### Search among films with (111) faces for a specified maximum atomic spin moment

Using FLEUR MaX-R8.1 with PBE, the maximum atomic spin moment is calculated for candidates from 8 films with (111) faces, one at a time, until one reaches 2.81 μB within 0.09 μB. Note on method: the structures were relaxed with PBEsol ahead of, and independently of, the calculations reported here. Earlier calculations give the following values of density of states near the Fermi level for the candidates.

| candidate | crystal structure | film | DOS within 0.2 eV of the Fermi level (states/eV per atom) |
|---|---|---|---|
| FeNi3(111) | Cu3Au type | 8.1 Å | 0.800 |
| Co3Mo(111) | Cu3Au type | 8.2 Å | 1.153 |
| Fe2Ni3Pd3(111) | – | 8 Å, Pd at the surface | 0.752 |
| Fe3Pt(111) | Cu3Au type | 4.2 Å | 1.230 |
| Ni6CuPt(111) | – | 8 Å, Pt at the surface | 1.506 |
| GdPt3(111) | Cu3Au type | 9.4 Å | 0.909 |
| Ni3Pt(111) | Cu3Au type | 8.3 Å | 1.592 |
| Pt3Ru2Sn4(111) | – | 11 Å, Ru at the surface | 0.911 |

Previous results show a tendency, within films with (111) faces, for a higher density of states near the Fermi level to go with a smaller maximum atomic spin moment. This informs the order in which candidates are examined.

The first candidate is FeNi3(111), whose maximum atomic spin moment comes out at 2.92 μB.

Since the result is above the target, GdPt3(111) is chosen next for its higher density of states near the Fermi level of 0.909 states/eV per atom. Its result is 6.95 μB.

The rule of thumb fails for GdPt3(111), whose result lies further from the target, so the density of states near the Fermi level cannot be all that matters. The search continues from here. Since the result is above the target, Ni3Pt(111) is chosen next for its higher density of states near the Fermi level of 1.592 states/eV per atom. Its result is 0.78 μB.

The result lies below the target. The next choice, Fe3Pt(111), has a lower density of states near the Fermi level of 1.230 states/eV per atom and gives 2.83 μB.

That matches the target of 2.81 μB to within tolerance, so this crystal is the one sought, found after four runs.